At which biaxial strain in the (0001) plane does the mean nearest-neighbour distance of Ga2In3P5 (R3m) reach 2.4528 Å, within 0.0020 Å? Calculations with GFN1-xTB in tblite 0.8.0 can answer this. Runs were possible at a fixed set of settings only. These were -4.5, -3, -1.5 and 0 %.

At 0 %, the calculation gives 2.4776 Å.

The current value is too high. Here the physics helps, since stretching a crystal usually moves its atoms apart. The next setting is therefore -3 %. It gives 2.4534 Å. The value is within the tolerance. No further runs are needed.